**Which of the crystals that contain bromine has the wanted mean nearest-neighbour distance**

Candidates: 11 crystals that contain bromine. Wanted: a mean nearest-neighbour distance of 2.87 Å, tolerance 0.03 Å. The mean nearest-neighbour distance is computed candidate by candidate with PBEsol in GPAW 26.7.0.

Already available for all candidates: the mean atomic mass.

| candidate | structure | mean atomic mass (u) |
|---|---|---|
| CuBr | zinc blende | 71.7 |
| Cs2HfVBr6 | P-3m1 | 97.5 |
| Cs2BrCl | R-3m | 95.3 |
| CsRbAgBiBr6 | P4mm | 101.5 |
| In2Sn2IBrO6 | Fmmm | 64.2 |
| Cd3Br4F2 | I4/mmm | 77.2 |
| NaAgBr2 | P3m1 | 72.7 |
| Cs2CdHgBr6 | Fm-3m | 105.8 |
| Cs3Sn2PbBr9 | P-3m1 | 104.2 |
| Zn2AsBr | P3m1 | 71.4 |
| Cs2LiGaBr6 | P4/mmm | 82.2 |

Earlier results for crystals that contain bromine show a trend. Those with a higher mean atomic mass mostly have a larger mean nearest-neighbour distance. This guides the choice of the next candidate.

The search starts with Zn2AsBr, which gives 2.43 Å. The result is below the target. Cs2LiGaBr6 has a higher mean atomic mass (82.2 u) and is tried next. It gives 2.78 Å. That is too low. Next comes a crystal with a higher mean atomic mass: Cs2HfVBr6, at 97.5 u. It gives 2.84 Å. This is the crystal the search was for. The search ends.